Target: a minimum direct gap of 2.540 eV for Mg5Cd2O7 (C2/m), within 0.010 eV. Variable: biaxial strain in the (001) plane. Method: PBEsol in the unnamed code. The calculations can be done at -3, -2, -1 and 0 % and at no other setting.

Start at −3 %. Result: 2.610 eV. A value that is too high at an end setting leaves one direction open. The search takes that direction. −1 % gives 2.470 eV. The last two runs define a straight line. It hits the target near −2.0 %. The run at −2 %, the nearest setting, gives 2.540 eV. The target was 2.540 eV. This result is within the tolerance, so the search ends.